The aim of this search is to find which of 14 crystals that contain selenium has a longitudinal speed of sound of 4.316 km/s, within 0.060 km/s. The longitudinal speed of sound is calculated for one candidate at a time with PBE+D3 in SIESTA. The mean atomic mass of each candidate is already known and is listed in the following table.

| candidate | mean atomic mass (u) |
|---|---|
| Mg4TeSe3 (P-43m) | 58 |
| Na2Ag2TeSe (P4mm) | 78 |
| Cd4TeSe3 (P-43m) | 102 |
| ZnCdSeS (P3m1) | 72 |
| CdSe (wurtzite) | 96 |
| Cd2SeS (R3m) | 84 |
| Ga2CdSe4 (I-4) | 81 |
| K2Ag2TeSe (P4mm) | 83 |
| MgSe (rock salt) | 52 |
| Zn3CdSe4 (P3m1) | 78 |
| Li2Ag2TeSe (P4mm) | 73 |
| Zn4TeSe3 (P-43m) | 78 |
| Zn2TeSe (P3m1) | 84 |
| ZnCu2GeSe4 (I-42m) | 73 |

Within crystals that contain selenium, earlier results suggest that the longitudinal speed of sound is mostly lower where the mean atomic mass is higher. The candidates are chosen with this in mind.

The first candidate is Zn4TeSe3, whose longitudinal speed of sound comes out as 4.138 km/s. As the value is too low, the search moved to a lower mean atomic mass, taking Li2Ag2TeSe (73 u). The outcome was 2.978 km/s. Against expectation, the value for Li2Ag2TeSe lies further from the target, so the mean atomic mass cannot account for everything. The search is continued nonetheless. Because the result is too low, a candidate with a lower mean atomic mass followed, namely MgSe with 52 u. The calculated value is 5.413 km/s. A straight line through the last two results places the target at a mean atomic mass of about 61 u. Of the remaining candidates, Mg4TeSe3 comes nearest, at 58 u, and it gave 4.355 km/s. The search ends with Mg4TeSe3, whose value of 4.355 km/s satisfies the target of 4.316 km/s. In total, four runs were required.